Problem: find the biaxial strain in the (010) plane for which the density of ZrCu (Cm) is 7.464 g/cm³, within 0.020 g/cm³. Method: calculations with PBEsol, carried out in the unnamed code. The available settings are -3, -1.5, 0, +1.5 and +3 %, and no other values can be run.

A first run is made at 0 %, and it gives 7.618 g/cm³. The value so far is too high. Since stretching a crystal usually lowers its density, the next setting to try is +1.5 %, which gives 7.505 g/cm³. The direction was right, the step too short. A run at +3 %, further in the same direction, gives 7.410 g/cm³. Since +1.5 % and +3 % are neighbouring settings whose results enclose the target of 7.464 g/cm³, and neither result falls within the tolerance, no available setting meets the target. We report +1.5 %, which comes closest with 7.505 g/cm³. A straight line between the two results puts the target at about +2.1 %.